At which share of Mg replaced by In does Na2MgPb (P6_3/mmc) attain a mean nearest-neighbour distance of 3.161 Å, within 0.002 Å? The question was addressed by a series of PET-OMAD-S calculations in UPET 0.3.1. No settings other than 0, 25, 50, 75 and 100 % are accessible in the calculations.

The first setting tested was 0 %, giving 3.134 Å. The first run was made at the extreme end of the available settings, and its result was too low. Only settings on one side therefore remain, and 25 % was taken next. It gave 3.143 Å.

Joining the last two results by a straight line puts the target at roughly 75 %. At 75 %, the nearest available setting, the result was 3.161 Å. With this result inside the tolerance, the search was concluded after three runs.